Screening crystals of the CsCl type for a chosen lattice parameter a

One at a time, 16 crystals of the CsCl type are calculated with revTPSS in VASP until one has a lattice parameter a of 3.07 Å, within 0.04 Å. Each candidate comes with a known mean atomic mass, listed below.

\begin{tabular}{lr}
\hline
candidate & mean atomic mass (u) \\
\hline
ScRu & 73.01 \\
ZnCu & 64.46 \\
FeCo & 57.39 \\
WMo & 139.90 \\
CoPt & 127.01 \\
TiCo & 53.40 \\
AlCo & 42.96 \\
InSn & 116.76 \\
HfOs & 184.36 \\
ZnNi & 62.04 \\
FePd & 81.13 \\
ZnAg & 86.62 \\
AgSn & 113.29 \\
MnPd & 80.68 \\
LaCd & 125.66 \\
MnMo & 75.44 \\
\hline
\end{tabular}

The choice is guided by earlier results for crystals of the CsCl type: where the mean atomic mass is higher, the lattice parameter a is mostly larger as well. For FeCo, the first candidate, the lattice parameter a is 2.81 Å. Too low. Moving to a higher mean atomic mass, the next candidate is FePd (81.13 u), which yields 3.01 Å. Linear estimate from the last two results: a mean atomic mass of about 88.25 u. Next is ZnAg, nearest at 86.62 u, giving 3.09 Å. The search therefore ends here with the crystal sought.